Dependence of the band gap of GaInP2 (P-4m2) on biaxial strain in the (001) plane

Calculations with RPBE, performed in GPAW 26.7.0 with local orbitals, were used to establish at which biaxial strain in the (001) plane the band gap of GaInP2 (P-4m2) came to 0.834 eV within a tolerance of 0.010 eV. Before these calculations, the structures were relaxed with PBE. Runs were possible only at the following settings: -1.5, 0, +1.5 and +3 %.

A first calculation was carried out at −1.5 % and gave 0.969 eV. Because the opening run sat at an extreme of the range and its result exceeded the target, the search continued from the one side left open. Setting 0 % was tried next and yielded 0.907 eV.

Drawing a straight line through the two most recent results gave an estimate of about +1.8 %. At +1.5 %, the nearest setting available, the value was 0.837 eV. This met the target of 0.834 eV within the tolerance, and no further runs were made.

The following table records every run in the sequence in which it was carried out.

```
strain (%)  band gap (eV)
−1.5                0.969
0                   0.907
1.5                 0.837
```